**Setting biaxial strain in the (0001) plane to obtain a target density for ZnCdO2 (P3m1)**

The aim was to find the biaxial strain in the (0001) plane at which the density of ZnCdO2 (P3m1) reached 5.889 g/cm³, within 0.007 g/cm³. Calculations with PBE in GPAW were used to answer this. Only the settings 0, +0.75, +1.5 and +2.25 % were available for the runs.

At 0 %, the first run gave 6.021 g/cm³. The current value was too high, and stretching a crystal usually lowers its density. Accordingly, +1.5 % was chosen as the next setting. Its run gave 5.929 g/cm³. Following a straight line through the last two points, the target was expected at about +2.15 %. The next run, at +2.25 %, gave 5.887 g/cm³. This met the tolerance, and no further runs were needed. In total, three runs were made.

The runs are tabulated below in the order in which they were performed.

| strain (%) | density (g/cm³) |
|---|---|
| 0 | 6.021 |
| 1.5 | 5.929 |
| 2.25 | 5.887 |